Calculations with PET-OMat-S in UPET 0.3.1 were run to find the pressure that brought the mean nearest-neighbour distance of PdPtGe2 (Pmn2_1) to 2.504 Å within 0.001 Å. The available runs covered 0, 2.5, 5 and 7.5 GPa, and nothing in between or beyond.

The first run, at 0 GPa, gave 2.512 Å. It was known that pressure usually brings the atoms closer together. As the current value was too high, the search moved to 5 GPa, which gave 2.497 Å. By linear estimate from the two latest runs, the target lay near 2.7 GPa. The next run used 2.5 GPa and gave 2.504 Å. This was within the tolerance, and the search ended after three runs.

A complete log of the runs, in order of execution, follows.

| pressure (GPa) | mean nearest-neighbour distance (Å) |
|---|---|
| 0 | 2.512 |
| 5 | 2.497 |
| 2.5 | 2.504 |